# Finding the strain along [0001] under uniaxial stress at which Mg2TiSiO6 (R3) reached a chosen band gap

For Mg2TiSiO6 (R3), we looked for the strain along [0001] under uniaxial stress at which the band gap was 3.286 eV, give or take 0.008 eV. We ran PBEsol in VASP 6.6.1 at one setting after another. We restricted ourselves to -3.6, -2.4, -1.2 and 0 %, because no calculations could be carried out at any other setting.

The first run, at 0 %, gave 3.446 eV.

We had started at one end of the range, and the result there was already too high. Because no setting lay further out on that side, the search could only continue in the other direction. The next run used -2.4 % and returned 3.369 eV.

Still short of the target, we kept going in the same direction to -3.6 %. The result was 3.285 eV.

This was within the tolerance, so the search stopped here.